Tuning AlBAsN (R3m) to a set volume per atom through the biaxial strain in the (10-10) plane

This entry searches for the biaxial strain in the (10-10) plane at which AlBAsN (R3m) has a volume per atom of 13.079 Å³, within 0.040 Å³. All runs use LAK in VASP. Runs are available only at 0, +0.8, +1.6 and +2.4 %.

At +0.8 %, the first run gives 12.796 Å³. So far the value is too low. The search moves to +1.6 % because stretching a crystal usually gives it more volume. Result: 12.969 Å³. A linear estimate from the last two runs puts the target at about +2.11 %. The next run is at +2.4 %, the nearest setting. Result: 13.145 Å³. Result: no setting found. The target, 13.079 Å³, sits between the values for the neighbouring settings +1.6 % and +2.4 %. +2.4 % is nearest with 13.145 Å³. A linear estimate places 13.079 Å³ at about +2.10 %.

The table below gives every run described above, in order.

| strain (%) | volume per atom (Å³) |
|---|---|
| 0.8 | 12.796 |
| 1.6 | 12.969 |
| 2.4 | 13.145 |